Here we have 12 crystals of space group P2_1/m, and we want the one whose minimum direct gap is 4.6 eV, give or take 0.2 eV. The minimum direct gap of each candidate gets calculated with r2SCAN in the unnamed code, one after the other. The table below lists the volume per atom of each candidate, known from earlier calculations.

| candidate | volume per atom (Å³) |
|---|---|
| SrTiO3 | 16.34 |
| La2Si2O7 | 14.81 |
| Sr2ZnBiP | 31.12 |
| Y2Si2O7 | 12.85 |
| PbTiO3 | 15.28 |
| SrSO3 | 14.14 |
| YSc2N3 | 12.48 |
| SiGeSn2 | 27.93 |
| Sc2Si2O7 | 11.20 |
| BeGa2O4 | 11.23 |
| Ba2ZnAsN | 26.15 |
| Lu2Si2O7 | 12.29 |

Here is what guides the choice: among crystals of space group P2_1/m, a larger volume per atom mostly goes with a smaller minimum direct gap, going by earlier results. Our first calculation is for Y2Si2O7, which comes to 6.1 eV. The result exceeds the target, and the search turns to a larger volume per atom. The choice is SrTiO3, at 16.34 Å³, which yields 4.6 eV. Finally, SrTiO3 comes out at 4.6 eV, close enough to 4.6 eV, and we stop after two runs.